Using GPAW with HSE06@PBE, we vary the pressure for ZrHfSi2O8 (I-4m2) until its band gap comes to 7.11 eV, within 0.01 eV. The crystal structures had been relaxed with PBEsol before these calculations. The setting can take the values 0, 3, 6 and 12 GPa, and runs at intermediate settings are not possible.

A first run at 0 GPa yields 6.97 eV. Run one was made at the edge of the available settings. Its value was too low, which leaves settings on one side only. Setting 6 GPa comes next and gives 7.11 eV. The result is close enough to 7.11 eV, and no further runs are needed.